MgZnO2 (P3m1), strain normal to the plane. Want −2.34 %, within 0.20 %. Will scan biaxial strain in the (0001) plane. PET-OMat-S calculations in UPET. The available settings are -2, -1, +1 and +2 %. Nothing in between can be run.

First calculation at −1 % gives 0.95 %. +1 % is next, because a crystal that is stretched in a plane usually gets thinner across it and the value so far is too high. It gives −1.05 %. By a straight line through the last two points, the target lies at about +2.3 %. The run at +2 %, the closest setting available, gives −2.30 %. This is within the tolerance of the target. The search ends.

Here are the runs in the order they were done.

| strain (%) | normal strain (%) |
|---|---|
| −1 | 0.95 |
| 1 | −1.05 |
| 2 | −2.30 |